This part concerns ZrSi5N8 (I-4). Using LDA calculations in Quantum ESPRESSO 7.5, I search for the biaxial strain in the (001) plane at which its in-plane stress is 2.3 GPa, give or take 0.4 GPa. Runs are possible only at -1.5, -0.75, +0.75 and +1.5 %, so the answer has to come from these settings.

My first calculation was at -1.5 %. The result is -3.9 GPa. The value so far was too low. Since more stretching needs more tensile stress, I moved to +0.75 %, on the side this points to, and obtained 2.0 GPa. That is close enough to the target of 2.3 GPa, and the search ends here.